We want the biaxial strain in the (100) plane at which AlGa7As8 (Cm) has a mean nearest-neighbour distance of 2.4234 Å, to within 0.0020 Å. The runs below use PET-OMAD-S in UPET 0.3.1. For this question, the choice is limited to -2, -1, 0, +1 and +2 %, since those are the only settings at which runs are possible.

We start at 0 %. This gives 2.4528 Å. At this point the result is too high. It is known that stretching a crystal usually moves its atoms apart. Following that, the next run uses −1 %, and the value there is 2.4373 Å.

The last two runs suggest, by a straight line, a setting of about −1.9 %. At −2 %, the closest available, the result is 2.4223 Å. This is acceptably close to the target of 2.4234 Å, so the search is complete.